We looked for the share of Cu replaced by Ag at which the volume per atom of TaCu3Se4 (P-43m) comes to 28.521 Å³, allowing a tolerance of 0.300 Å³. Each run used PBEsol in GPAW. Calculations are available only at the following settings: 0, 33.3, 66.7 and 100 %.

The search begins at 66.7 %, which gives 26.108 Å³.
The result lies below the target. To learn which way to move, a second run was made at 33.3 %, and it gives 23.991 Å³.
That moved away from the target. Going the other way, to 100 %, gives 28.477 Å³.
That meets the target within the tolerance, which ends the search after three runs.